Among 15 boron vacancies, a crystal is sought whose defect formation energy is 5.208 eV, within 0.200 eV. Each candidate is calculated in turn with PBEsol, using VASP. The table below lists the outward shift of the neighbours for each candidate, taken from earlier calculations.

| candidate | crystal structure | defect | mean outward shift of neighbours (Å) |
|---|---|---|---|
| La4B2N5 | C2/m | B vacancy, cell of 32 atoms | 0.3 |
| AlBN2 | Pm | B vacancy, cell of 31 atoms | 0.4 |
| ScBC | P6_3/mmc | B vacancy, cell of 23 atoms | 0.1 |
| AlInBN3 | Cm | B vacancy (next to 3 N), cell of 35 atoms | 0.3 |
| MoB | Cmcm | B vacancy, cell of 27 atoms | 0.0 |
| BC2N | Pmm2 | B vacancy, cell of 31 atoms | 0.0 |
| YNi2B2C | I4/mmm | B vacancy, cell of 29 atoms | -0.2 |
| MgScB4 | Pmmm | B vacancy (site 1 of 2), cell of 23 atoms | 0.2 |
| WB2 | P6_3/mmc | B vacancy (site 2 of 3), cell of 47 atoms | -0.1 |
| ReB2 | P6_3/mmc | B vacancy, cell of 53 atoms | 0.0 |
| Zr2HfMoB8 | Pmmm | B vacancy (site 1 of 2), cell of 23 atoms | 0.0 |
| CaRh2B2 | Fddd | B vacancy, cell of 29 atoms | 0.0 |
| CsBC7 | Amm2 | B vacancy, cell of 35 atoms | 0.0 |
| B2SbAs | R3m | B vacancy (next to 1 As and 3 Sb), cell of 31 atoms | -0.1 |
| Ti2SnB | P6_3/mmc | B vacancy, cell of 31 atoms | 0.0 |

For boron vacancies, previous results indicate that the defect formation energy is mostly higher where the outward shift of the neighbours is larger. Candidates are chosen accordingly.

For the first candidate, the B vacancy in B2SbAs, the defect formation energy is found to be 0.497 eV. The value lies below the target. The next candidate has a larger outward shift of the neighbours: the B vacancy in La4B2N5, at 0.3 Å, which gives 3.453 eV. As the value is below the target, the B vacancy in AlBN2 is tried next, having a larger outward shift of the neighbours (0.4 Å). It yields 5.090 eV. This crystal is the one sought, and the search ends here.